Fe3NiB2 (Cmcm): finding the right biaxial strain in the (001) plane for a target volume per atom

At which biaxial strain in the (001) plane does the volume per atom of Fe3NiB2 (Cmcm) come to 8.730 Å³, give or take 0.020 Å³? We answer this with PBEsol runs in VASP 6.6.1. The available settings are limited to -2, -1, 0, +1 and +2 %, and the answer must be sought among these.

Starting point 0 %, result 8.626 Å³. The value so far is too low. Since stretching a crystal usually gives it more volume, the next run uses +2 %, which gives 8.831 Å³. A straight line through the last two runs hits the target at about +1.0 %. The nearest available setting is +1 %, which gives 8.727 Å³. That matches 8.730 Å³ within the tolerance. Search finished.